# La4TiAs4C (P-6m2): determination of the pressure required for a specified density

The task is to find the pressure at which the density of La4TiAs4C (P-6m2) reaches 5.22 g/cm³, to within 0.03 g/cm³. Calculations with PBEsol in Quantum ESPRESSO are used to answer it. Runs are limited to 0, 2, 4 and 6 GPa, and no intermediate settings are available.

The first run, at 0 GPa, gives 4.87 g/cm³. Because pressure raises the density, a value that is too low points towards 4 GPa. That setting is run next and yields 5.22 g/cm³. This meets the target of 5.22 g/cm³ within tolerance. The search is complete after two runs.